For TaSiC2 (P3m1), runs with PBE in VASP 6.6.1 search for the thickness of a film with (11-20) faces that brings the work function to 3.99 eV, within 0.01 eV. Runs are possible only at 4.8, 6.4, 8 and 9.7 Å.

First run: 8 Å, giving 4.08 eV. Since the value is too high and a single run cannot tell the direction, 9.7 Å is tried next, giving 3.99 eV. This falls within the tolerance, so the search for 3.99 eV ends with two runs.